For Ge2SeS (single layer), the strain along a shortest lattice vector under uniaxial stress is sought at which the electron affinity equals 3.57 eV within 0.01 eV. The search uses rev-vdW-DF2 as implemented in Quantum ESPRESSO. The crystal structures were relaxed beforehand with PBEsol, a different method from the one used for the values here. Only the settings 0, +1, +2 and +4 % are available for these runs.

Run one is made at 0 % and gives 3.44 eV. Next is +1 %, which gives 3.49 eV. It was chosen because the first run, at an extreme of the range, gave a value below the target, so only one side of the range was left to search. A straight line through the last two runs reaches the target at about +2.6 %. The nearest available setting is +2 %, which gives 3.57 eV. The target is reached to within tolerance, and the search ends.